**The biaxial strain in the (0001) plane at which Zn2SeS (P3m1) attains a prescribed band gap**

The question is at which biaxial strain in the (0001) plane the band gap of Zn2SeS (P3m1) reaches 1.386 eV, within 0.001 eV. It is answered by calculations with PBE in FLEUR. At settings other than -4.5, -3, -1.5 and 0 %, no runs could be done.

Starting at 0 %, one obtains 1.389 eV.

The value from the first run is too high, and that run used the extreme setting. Accordingly, the search continues on the one remaining side with -3 %, which gives 1.352 eV.

The target falls between the values obtained at -3 % and at 0 %. At -1.5 %, an intermediate setting, the result is 1.386 eV.

With this value the tolerance is met, and the search is complete.